Dependence of the volume per atom of WMoO6 (P4mm) on the biaxial strain in the (001) plane

At what biaxial strain in the (001) plane does the volume per atom of WMoO6 (P4mm) come to 13.97 Å³, within 0.01 Å³? To find out, calculations were run with PET-MAD-S 1.6 in UPET 0.3.1. Calculations are available only at the settings -1.5, -1, -0.5 and 0 %.

Starting at 0 %, the calculation produces 14.07 Å³. It is established that stretching a crystal usually gives it more volume. Since the value so far is too high, the search moved to −1 %, where the calculation gave 13.97 Å³. Since this value is within the tolerance of the target value, no further runs are needed.